## Finding the share of Zr replaced by Hf that gives Zr2TeSO2 (P2_1) the wanted volume per atom

Using VASP with LDA, we search for the share of Zr replaced by Hf at which the volume per atom of Zr2TeSO2 (P2_1) comes to 16.073 Å³ within 0.020 Å³. The choice is restricted to the settings 0, 25, 50, 75 and 100 %, since runs are possible at these values only.

The first run, at 0 %, gives 16.378 Å³. Next came 25 %, which gave 16.288 Å³. It was chosen because the first run, made at the outermost setting, had produced a value that was too high, leaving only the settings on one side. A linear estimate through the two most recent results points to about 85 %. At 75 %, the nearest setting available, we get 16.079 Å³. Since this lies within the tolerance, no further runs are needed.

All runs mentioned above appear in the table below, arranged in the order in which they were performed.

| share replaced (%) | volume per atom (Å³) |
|---|---|
| 0 | 16.378 |
| 25 | 16.288 |
| 75 | 16.079 |